Among 8 crystals that contain arsenic, which one reaches a minimum direct gap of 0.83 eV, within 0.06 eV? Candidates are calculated one by one with r2SCAN in VASP.

Earlier calculations give the formation energy of every candidate, listed below.

```
candidate            formation energy (eV/atom)
AlIn2As3 (I-4m2)                          −0.46
Ga4SbAs3 (Pmm2)                           −0.38
Ga2InAs2P (I-4m2)                         −0.42
Na4ZnAsP (R3m)                            −0.53
Al2Ga2Sb3As (R3m)                         −0.30
CsRbAgAsCl6 (F-43m)                       −1.39
Ga3InAs2P2 (Cm)                           −0.45
Al4GaAsP4 (Cm)                            −0.68
```

To pick the next candidate, it helps that earlier results for crystals that contain arsenic show the minimum direct gap mostly falling as the formation energy rises: a higher formation energy tends to mean a smaller minimum direct gap.

The first candidate is Ga4SbAs3, and its minimum direct gap comes out as 0.44 eV. That is too low, so a crystal with a lower formation energy comes next: Na4ZnAsP, whose formation energy is −0.53 eV/atom. It gives 1.31 eV. The last two results, joined by a straight line, reach the target at a formation energy of about −0.45 eV/atom. So next is Ga3InAs2P2, with −0.45 eV/atom, giving 1.15 eV. With the last result too high, Ga2InAs2P follows (formation energy −0.42 eV/atom, which is higher), and it gives 0.84 eV. With that, the search is over, since this crystal meets the target within tolerance.